Adjusting share of Pt replaced by Co to reach a target maximum atomic spin moment in FeNiPt2 (Pmm2)

We want the share of Pt replaced by Co at which FeNiPt2 (Pmm2) has a maximum atomic spin moment of 2.482 μB, to within 0.030 μB. The runs below use PBE in FLEUR MaX-R8.1. Structural relaxation was done separately, with PBEsol, ahead of the calculations reported here. Only the settings 0, 25, 50, 75 and 100 % can be used here, so any value in between has to be judged from these runs.

The first run, at 50 %, gives 2.753 μB.

Since the value is too high and one run says nothing about direction, we add a run at 0 %, which yields 3.006 μB.

The last step went the wrong way, so the next run is at 75 %, on the other side. It gives 2.648 μB.

The direction was right, but the step was too short. The next run, further on at 100 %, gives 2.463 μB.

This falls inside the tolerance, so no further runs are needed. In total the search took four runs.